Looking through crystals of two elements for a target density

To find, among 14 crystals of two elements, the one with a density of 12.70 g/cm³, within 0.40 g/cm³, I calculated the candidates one by one using PBE in the unnamed plane-wave code. The mean atomic mass, which did not need calculating, is given for each candidate in the table below.

| candidate | structure | mean atomic mass (u) |
|---|---|---|
| AlN | P3m1 | 20 |
| Ba2O | Pn-3m | 97 |
| Ga2As3 | R-3m | 73 |
| BiSb4 | P4/mmm | 139 |
| TiRu2 | P6/mmm | 83 |
| Be4Se3 | F-43m | 39 |
| Hf2B | I4/mmm | 123 |
| Al4Cd | F-43m | 44 |
| ZrTa3 | P6_3/mmc | 159 |
| ScIn4 | Pm-3m | 101 |
| SnO2 | Immm | 50 |
| GaC2 | Pn-3m | 31 |
| W2Se3 | P-3m1 | 121 |
| Mg3Se | P4/mmm | 38 |

For crystals of two elements, earlier results show the mean atomic mass and density mostly rise together: where the mean atomic mass is higher, the density is mostly higher as well. That guided the choice.

The search began with Al4Cd, at 3.24 g/cm³.

To bring the value up, the next candidate needed a higher mean atomic mass, so I took ZrTa3 (159 u), which gave 12.77 g/cm³.

That makes this crystal the one being looked for, and the search stops here.